**Determination of the pressure at which Sc2SiGeO7 (Cm) attains a specified lattice parameter a**

The aim is a lattice parameter a of 6.36 Å (tolerance 0.01 Å) for Sc2SiGeO7 (Cm), to be reached by adjusting the pressure. All runs are carried out with ABINIT 10.8.3 at the PBE level. The available settings are restricted to 0, 4, 8 and 12 GPa.

The initial run is carried out at 0 GPa and gives 6.55 Å. A value that is too high has been obtained up to this point. Given that pressure usually shortens the lattice parameters, the next run is made at 4 GPa. The result is 6.48 Å. A linear estimate from the last two results places the target near 10.9 GPa. The closest setting available is 12 GPa, which yields 6.36 Å. Agreement with the target within the tolerance is reached, and the search is closed, three runs having been made.